We search 13 point defects in crystals that contain indium for a change in volume per atom of -1.489 %, allowing 0.100 %. One candidate at a time is calculated with PBE+D3(BJ) in the unnamed plane-wave code. Previous calculations supply the distance to the site's neighbours for all candidates. They are collected in the following table.

| candidate | crystal structure | defect | mean distance to neighbours (Å) |
|---|---|---|---|
| InSb3Te6 | R3m | As-doped, cell of 40 atoms | 2.7734 |
| GaIn3TeSe3 | P3m1 | Br-doped, cell of 32 atoms | 2.8219 |
| GaIn2Se3 | P1 | Ge-doped, cell of 36 atoms | 2.5978 |
| In8TeSe6S | R3m | As-doped, cell of 32 atoms | 2.6024 |
| Ga3InTeSe3 | P3m1 | 16.7% Bi | 2.8260 |
| InTe | R3m | P-doped, cell of 28 atoms | 2.5428 |
| Ga3InS4 | P3m1 | 25% Cl | 2.6156 |
| GaIn3Se4 | P3m1 | Zn-doped, cell of 32 atoms | 2.5315 |
| In4TeSeS2 | P3m1 | As-doped, −1.5% biaxial strain in the (0001) plane, cell of 32 atoms | 2.5864 |
| GaInSe2 | Pm | Mg-doped, cell of 32 atoms | 2.6087 |
| Ga3In3Te4Se2 | Cm | As-doped, cell of 36 atoms | 2.5652 |
| GaIn3S4 | P3m1 | Hg-doped, cell of 32 atoms | 2.6216 |
| GaIn3Se3S | P3m1 | As-doped, −3% biaxial strain in the (0001) plane, cell of 32 atoms | 2.5720 |

For point defects in crystals that contain indium, earlier results link distance to the site's neighbours and change in volume per atom: where the distance to the site's neighbours is larger, the change in volume per atom is mostly larger. This trend guides the choice.

For the first candidate, P-doped InTe, the result is -2.625 %.

The result is too low. With a larger distance to the site's neighbours of 2.6216 Å, Hg-doped GaIn3S4 is next and gives -1.121 %.

From a straight line through the two latest results, the target lies at a distance to the site's neighbours of roughly 2.6023 Å. We take As-doped In8TeSe6S, with 2.6024 Å, and obtain -0.657 %.

For As-doped In8TeSe6S, the result lies further from the target than before. This shows that the distance to the site's neighbours does not determine everything. Since the value is too high, we look for a smaller distance to the site's neighbours. As-doped Ga3In3Te4Se2 has 2.5652 Å, and its result is -2.384 %.

Joining the last two results by a straight line gives a distance to the site's neighbours of about 2.5845 Å. Among those left, As-doped In4TeSeS2, at 2.5864 Å, is nearest. Its result is -1.441 %.

Its value matches the target of -1.489 % within the tolerance, so this is the crystal we were looking for.